Goal: a mean nearest-neighbour distance of 1.6156 Å (within 0.0007 Å) for SiO2 (Fd-3m), to be reached by adjusting the strain along [111] under uniaxial stress. All runs used Vashishta in LAMMPS 22 Jul 2025. Runs were possible only at -2.4, -1.2, 0, +1.2 and +2.4 %.

First run at 0 %: 1.6137 Å. Since the value was too low and stretching a crystal usually moves its atoms apart, the setting was moved to +2.4 %. That run gave 1.6201 Å. The last two results, joined by a straight line, put the target near +0.7 %. The next run was at +1.2 %, the closest available, and gave 1.6170 Å. Between the neighbouring settings 0 % and +1.2 % the result crossed the target, 1.6156 Å, but neither run landed within the tolerance. Best result: +1.2 %, giving 1.6170 Å. A straight-line estimate placed the target near +0.7 %.

Each run described above is listed here in the order it was done.

| strain (%) | mean nearest-neighbour distance (Å) |
|---|---|
| 0 | 1.6137 |
| 2.4 | 1.6201 |
| 1.2 | 1.6170 |